**A target band gap among crystals that contain nitrogen**

Calculations with HSE06@PBE in GPAW are made, candidate by candidate, to find which of 14 crystals that contain nitrogen reaches a band gap of 2.348 eV within 0.100 eV. The crystal structures had been relaxed beforehand with PBE. For every candidate, the mean atomic mass is available in advance, as listed here.

| candidate | structure | mean atomic mass (u) |
|---|---|---|
| InBN2 | R-3m | 38.4 |
| YAlBN3 | P3m1 | 28.1 |
| GaSbN2 | R3m | 54.9 |
| Al3GaIn2P2N4 | P1 | 41.5 |
| Ca3AsN | Pm-3m | 41.8 |
| AlGa7N8 | F-43m | 39.2 |
| GaInN2 | I-42d | 53.1 |
| Al5GaN6 | P31m | 24.1 |
| Al3Ga2In3N8 | P3m1 | 42.3 |
| Ca2ZnN2 | I4/mmm | 34.7 |
| YGa9In2N12 | P1 | 46.4 |
| GeSnN2 | Ima2 | 54.8 |
| Mg4SiGe2SnN8 | P1 | 31.3 |
| Ga2InN3 | P6_3mc | 49.4 |

The choice is guided by earlier results for crystals that contain nitrogen, in which a higher mean atomic mass mostly came with a smaller band gap.

The first candidate is Al5GaN6, with a calculated band gap of 4.948 eV.

With the result too high, YGa9In2N12 is calculated next, as its mean atomic mass of 46.4 u is higher. The value obtained is 2.276 eV.

The target of 2.348 eV is met, so this is the crystal that was looked for.